**Finding the biaxial strain in its plane that gives Al2BN3 (single layer) a set mean nearest-neighbour distance**

For Al2BN3 (single layer), the biaxial strain in its plane that gives a mean nearest-neighbour distance of 1.612 Å, within 0.003 Å, is sought with PBE+D3 calculations in CP2K 2026.2. The search is limited to runs at -2, -1, 0, +1 and +2 %.

The search starts at 0 % and gets 1.583 Å. The value so far is too low. Since stretching a crystal usually moves its atoms apart, the next run uses +1 %, which gives 1.598 Å. A straight line through the last two runs reaches the target at about +1.9 %. The nearest available setting, +2 %, gives 1.613 Å. This is within tolerance of the target, 1.612 Å, and the search ends after three runs.